Sought: a crystal among 12 crystals of space group Pmm2 whose volume per atom is 16.79 Å³, within 0.80 Å³. The volume per atom is obtained with PBE in VASP, for one candidate at a time.

The candidates are listed below together with their known mean atomic mass.

```json
[
  {"candidate": "ScIn5N6", "mean atomic mass (u)": 58.6},
  {"candidate": "AlGa3Sb2P2", "mean atomic mass (u)": 67.7},
  {"candidate": "Mg2Cd2TeSe3", "mean atomic mass (u)": 79.7},
  {"candidate": "Cu5Ag7Sn3Sb", "mean atomic mass (u)": 96.9},
  {"candidate": "CsLaAl2Ge2", "mean atomic mass (u)": 78.5},
  {"candidate": "HfCrN2", "mean atomic mass (u)": 64.6},
  {"candidate": "TiNbGe2", "mean atomic mass (u)": 71.5},
  {"candidate": "Mg3Mn2Cd3O8", "mean atomic mass (u)": 40.5},
  {"candidate": "FeCo2Ni", "mean atomic mass (u)": 58.1},
  {"candidate": "Fe2Ni2PdIr3", "mean atomic mass (u)": 114.0},
  {"candidate": "In4BiSbP2", "mean atomic mass (u)": 106.5},
  {"candidate": "Ni2PtSi", "mean atomic mass (u)": 85.1}
]
```

A trend known from earlier results for crystals of space group Pmm2 was used: a higher mean atomic mass mostly goes with a larger volume per atom.

For the first candidate, FeCo2Ni, a value of 11.09 Å³ is found. The last value lies below the target. Moving to a higher mean atomic mass, TiNbGe2 (71.5 u) is calculated, and 16.71 Å³ is obtained. The search ends with TiNbGe2, which gives 16.71 Å³. Two runs were needed.